Among 8 crystals of the Cu3Au type, which one has a minimum optical phonon frequency of 35 cm⁻¹ to within 3 cm⁻¹? We calculate the minimum optical phonon frequency with PBE in Quantum ESPRESSO, taking one candidate at a time. We begin from the bulk modulus of the candidates, taken from earlier calculations and given in the table that follows.

```
candidate	bulk modulus (GPa)
ScIn3	56
FePt3	231
FePd3	171
VPd3	182
CaPb3	38
NiW3	273
FeNi3	198
VZn3	120
```

We know from earlier results that, within crystals of the Cu3Au type, a higher bulk modulus usually comes with a higher minimum optical phonon frequency, and we let this guide the choice.

Starting with NiW3, we obtain a minimum optical phonon frequency of 146 cm⁻¹.

We are above the target, so a crystal with a lower bulk modulus comes next. For VZn3, with 120 GPa, the value is 150 cm⁻¹.

Here the rule of thumb fails, since VZn3 lies further from the target than before. Other factors besides the bulk modulus play a part, and the search continues. Since the value is too high, we choose CaPb3, which has a lower bulk modulus of 38 GPa. The calculation yields 37 cm⁻¹.

This is close enough to the target of 35 cm⁻¹, so this is the crystal we set out to find.